At which biaxial strain in its plane does the electron affinity of SnBiSbTe4 (single layer) come to 3.551 eV, within 0.050 eV? I answered this with calculations using PBE0@PBE in GPAW. Before these calculations, I relaxed all structures with PBE. Only -3, -1.5, 0, +1.5 and +3 % can be used as settings.

At 0 %, the first calculation yields 4.031 eV. This is above the target, and a single run does not show which way to go, so I made a second run at -3 %. It gives 3.551 eV. This falls within the tolerance, which ends the search after two runs.